## Search over biaxial strain in the (0001) plane for a wanted mean nearest-neighbour distance of Cu2AgSn (P-6m2)

It was to be found at which biaxial strain in the (0001) plane the mean nearest-neighbour distance of Cu2AgSn (P-6m2) comes to 2.538 Å, within 0.001 Å. For this, calculations were run with PET-OMAD-S in UPET 0.3.1. No runs can be made at settings other than -1.6, -0.8, 0, +0.8 and +1.6 %.

The first run, at 0 %, gave 2.530 Å. Too low a value was obtained, and one run does not show which way to go. A second run at +0.8 % gave 2.529 Å. The direction was wrong, so the search turned to the other side, to -0.8 %, which gave 2.534 Å. A straight line through the last two results gives about -2.08 % for the target. The nearest available setting is -1.6 %, which gave 2.538 Å. This agrees with the target of 2.538 Å within the tolerance. In total, four runs were made.